### Search over biaxial strain in the (10-10) plane for a prescribed density of GaN (wurtzite)

We sought the biaxial strain in the (10-10) plane at which the density of GaN (wurtzite) reaches 5.95 g/cm³, within 0.01 g/cm³, using r2SCAN calculations in the unnamed plane-wave code. Runs are available at 0, +1, +2 and +3 % and at no other settings.

The first run, at 0 %, gives 6.11 g/cm³. Given that stretching a crystal usually lowers its density, and that the value found so far is too high, the search continues at +1 %. The result there is 6.03 g/cm³. A linear estimate based on the last two points places the target near +2.0 %. We therefore ran at +2 %, the closest setting available, and obtained 5.95 g/cm³. This meets the target within the tolerance, and the search is therefore complete.

The table below lists all the calculations described above in the order in which they were carried out.

```
strain (%),density (g/cm³)
0,6.11
1,6.03
2,5.95
```